## Selecting from crystals of space group I4_1/amd by minimum direct gap

Using GPAW 26.7.0 with PBE0@PBE, we calculate the minimum direct gap of 10 crystals of space group I4_1/amd, one at a time, until one reaches 9.460 eV within 0.200 eV. All structures had been relaxed with PBE before these calculations. Each candidate's mean atomic mass is already available, as shown below.

| candidate | mean atomic mass (u) |
|---|---|
| ZrSnO4 | 45.7 |
| NaLuO2 | 57.5 |
| ZrO2 | 41.1 |
| HfSnO4 | 60.2 |
| HfSiO4 | 45.1 |
| YAsO4 | 38.0 |
| NaReS4 | 56.2 |
| SnO2 | 50.2 |
| MgZnO2 | 30.4 |
| SiO2 | 20.0 |

Since earlier results for crystals of space group I4_1/amd mostly pair a higher mean atomic mass with a smaller minimum direct gap, we choose candidates accordingly.

Our first calculation, for HfSnO4, yields 4.838 eV. The result is below the target. Next is YAsO4, with a lower mean atomic mass of 38.0 u, giving 6.404 eV. The value is too low, and SiO2, having a lower mean atomic mass of 20.0 u, is therefore examined. It gives 9.322 eV. This crystal is the one we were looking for, and the search ends here after three runs.